**Finding the biaxial strain in the (0001) plane that gives LiNbO2 (P6_3/mmc) a chosen band gap**

At which biaxial strain in the (0001) plane does the band gap of LiNbO2 (P6_3/mmc) equal 2.335 eV, within 0.005 eV? Calculations with HSE06@PBE in GPAW settle it. The geometries were not relaxed in these runs. They had been relaxed with PBE before. Settings are fixed in advance. They are -0.5, 0, +0.5 and +1 %, and runs are possible at these only.

The first run is at 0 %. It gives 2.371 eV. The value is above the target. One run does not show which way to go. So a second run is made at +1 %, giving 2.300 eV. The last two runs define a straight line. It meets the target near +0.51 %. The run is made at +0.5 %, the nearest setting, and gives 2.335 eV. That is close enough to 2.335 eV. No further runs are needed.